For Si2C (C2/m), the thickness of a film with (010) faces is sought at which the surface energy equals 1.49 J/m² to within 0.01 J/m². The runs use PBE in SIESTA. Calculations can be done at 4.8, 6.5, 8.1 and 9.7 Å and at no other setting.

At 6.5 Å, the first run gives 1.51 J/m². The value is too high. Since a single run does not show the direction, a second one follows at 4.8 Å and gives 1.57 J/m². Since the last step moved away from the target, the next run is at 8.1 Å, on the opposite side, and yields 1.49 J/m². This is within the tolerance, and the search ends.